Goal: a density of 13.59 g/cm³ for PtRu7 (Fmm2), within 0.01 g/cm³, by tuning the strain along [010] under uniaxial stress. Calculations: PET-MAD-S 1.6 in UPET 0.3.1. For this, I am restricted to runs at -2, -1, 0, +1 and +2 %.

First setting tried: 0 %. Result: 13.66 g/cm³.

Result is too high. From physics, stretching a crystal usually lowers its density. Next I ran +2 %, and it gave 13.51 g/cm³.

By a straight line through the last two results, the target lies at about +0.9 %. I ran the nearest setting, +1 %, and got 13.59 g/cm³.

That matches 13.59 g/cm³ within tolerance. Done.